Selecting among crystals that contain aluminium by formation energy

The aim here is to find which of 11 crystals that contain aluminium has a formation energy of −1.09 eV/atom within 0.07 eV/atom, calculating the formation energy with PBEsol in Quantum ESPRESSO for one candidate at a time. Previous calculations supply the volume per atom for all candidates, listed in the table that follows.

| candidate | volume per atom (Å³) |
|---|---|
| AlGa2In3Sb6 (P3m1) | 31.548 |
| LiAlO2 (P4_12_12) | 10.489 |
| AlGa2N3 (P6_3mc) | 11.087 |
| Sc3AlIn2N6 (Pmm2) | 11.211 |
| AlCuSe2 (R3m) | 21.424 |
| HfVAl2Sb2 (F222) | 18.417 |
| AlInO3 (cubic perovskite) | 9.943 |
| Mn4AlGa3 (Pmmm) | 12.755 |
| AlIn2Cu3O6 (C2/m) | 12.290 |
| ScAl2In3N6 (C2/m) | 10.913 |
| ScAlGa2S6 (R3) | 18.396 |

Since earlier results for crystals that contain aluminium mostly pair a larger volume per atom with a higher formation energy, candidates were chosen with this in mind.

For AlCuSe2, the first candidate, the calculated formation energy is −0.51 eV/atom.

Being too high, the result leads to ScAlGa2S6, a candidate with a smaller volume per atom of 18.396 Å³. Its calculation gives −1.02 eV/atom.

This crystal meets the target within the tolerance and ends the search.